Calculations with PBEsol, carried out in VASP for one candidate after another, are used to find which of 12 films with (100) faces has an ionisation energy of 2.552 eV within 0.100 eV.

Each candidate has a band gap known from earlier calculations. These values appear in the following table.

```
candidate         crystal structure                    film  band gap (eV)
Cs3H3Cl2F4(100)                   –  9 Å, Cl at the surface           4.90
YAgTe2(100)                 P-42_1m                   6.9 Å           1.33
In5Bi2P3(100)                 I-4m2                   4.4 Å           0.64
Al2GaP2N(100)                  Imm2                   9.0 Å           0.82
Si2Ge3Sn(100)                 I-4m2         4.0 Å, H-capped           1.38
Al2GaP3(100)                  I-4m2                   5.8 Å           0.38
Sr2Li2TeC(100)               Pmn2_1                   8.2 Å           0.28
MgGeO3(100)                    Pnma                  10.3 Å           2.11
Mg3H2Br2Cl2(100)                  –  7 Å, Br at the surface           4.17
In2PN(100)                        –   8 Å, P at the surface           0.85
Hg5TeSe2S2(100)                Imm2                   8.7 Å           0.42
Cd5Te4Se(100)                 I-4m2                   9.1 Å           1.31
```

Earlier results for films with (100) faces show that those with a larger band gap mostly have a higher ionisation energy. This trend guides the choice of candidates.

For MgGeO3(100), the first candidate, the calculation gives 6.383 eV.

Being too high, the value points to a smaller band gap. Accordingly, Sr2Li2TeC(100) (0.28 eV) is calculated next, giving 2.511 eV.

That matches the target of 2.552 eV within the tolerance, so this is the crystal that was looked for.